This entry tracks a search over biaxial strain in the (10-10) plane for Al6Sb2As3P (P3m1). The target is a mean nearest-neighbour distance of 2.5143 Å within 0.0010 Å, and each run uses PBE in VASP. Runs can be done at -0.8, 0, +0.8 and +1.6 % only.

At -0.8 %, the first calculation returns 2.4851 Å. Because stretching a crystal usually moves its atoms apart, a value that is too low means stepping toward 0 %. Result: 2.4970 Å. From the last two runs, a linear estimate gives roughly +1.16 %. The closest setting that can be run is +0.8 %, and it yields 2.5069 Å. Drawing a straight line through the two latest results puts the target at about +1.40 %, so +1.6 % is used as the nearest available setting. Result: 2.5149 Å. This meets the tolerance. Search finished.